## Searching among point defects in crystals that contain aluminium for a given substitution energy

This search looked for a crystal among 10 point defects in crystals that contain aluminium with a substitution energy of 3.870 eV, within 0.200 eV. The substitution energy was computed one candidate at a time, with PBEsol in Quantum ESPRESSO 7.5.

The following table gives the distance to the site's neighbours of the candidates, which had been calculated earlier.

```
candidate  crystal structure                      defect  mean distance to neighbours (Å)
LaAlO3                I4/mcm  Pb-doped, cell of 40 atoms                            2.182
YAlIn2N4                  Pm  Pb-doped, cell of 32 atoms                            2.310
MnAl6                   Cmcm  Co-doped, cell of 28 atoms                            2.534
AlGa2AsP2               P3m1  Ge-doped, cell of 24 atoms                            2.432
Sc2AlInN4             I4/mmm   S-doped, cell of 32 atoms                            2.406
Li2AlAg                F-43m  Pb-doped, cell of 32 atoms                            2.820
Al2GaP3                 C222  Sn-doped, cell of 24 atoms                            2.536
Al4CuRh                 I422  Li-doped, cell of 24 atoms                            2.577
AlRu               CsCl type  As-doped, cell of 32 atoms                            2.529
Al5Rh4Ir                P4/m  Hg-doped, cell of 30 atoms                            2.680
```

Among point defects in crystals that contain aluminium, a larger distance to the site's neighbours had mostly come with a lower substitution energy in earlier results, so this trend was followed when picking candidates.

The first candidate was Co-doped MnAl6, with a calculated substitution energy of -0.304 eV. The value was too low. The next candidate therefore had a smaller distance to the site's neighbours: Pb-doped YAlIn2N4, with 2.310 Å, which gave 4.910 eV. The last two results, joined by a straight line, pointed to a distance to the site's neighbours of about 2.355 Å. The next candidate was therefore S-doped Sc2AlInN4, with 2.406 Å, and it gave 1.789 eV. After three runs, the search ended without a match. Based on the results so far and the rule that guided the search, the wanted crystal should have had a distance to the site's neighbours between 2.310 Å and 2.406 Å, but none of the untried candidates fell in that range. The closest result was that of Pb-doped YAlIn2N4, at 4.910 eV.